Here we search for the biaxial strain in the (0001) plane that gives SrGaGeH (P3m1) an elastic constant C11 of 139.90 GPa, within 1.00 GPa. Each run is a calculation with PBEsol in Quantum ESPRESSO 7.5. We can only run the calculations at the following settings: 0, +0.5, +1 and +1.5 %. Values in between are not available.

The calculation at 0 % comes first and gives 142.52 GPa. Here is what we know so far: the first run used the end of the range, and its value is too high. The remaining settings all lie on one side of it. Trying +1 % next, we get 132.34 GPa. Between 0 % and +1 % the value passes the target, so we run at +0.5 % next and get 137.52 GPa. No setting hits the target of 139.90 GPa. It falls between the results for 0 % and +0.5 %, which sit next to each other, yet both miss by more than the tolerance. The nearest result comes from +0.5 %: 137.52 GPa. Drawing a straight line between the two gives an estimate of about +0.26 %.